Adjusting pressure to reach a target lattice parameter a in PbTe (rock salt)

Calculations with PW91 in VASP are used to find at which pressure the lattice parameter a of PbTe (rock salt) equals 6.5377 Å, within 0.0050 Å. Calculations are available only at 0, 0.5, 1 and 2 GPa.

The first run, at 0 GPa, gives 6.5628 Å. So far the value is too high. It is known that pressure usually shortens the lattice parameters, and this points to 1 GPa as the next setting. The calculation there gives 6.5118 Å.

On a straight line through the last two runs, the target falls at roughly 0.49 GPa. The next run is therefore at 0.5 GPa, which gives 6.5366 Å. That is close enough to the target of 6.5377 Å, and the search stops here.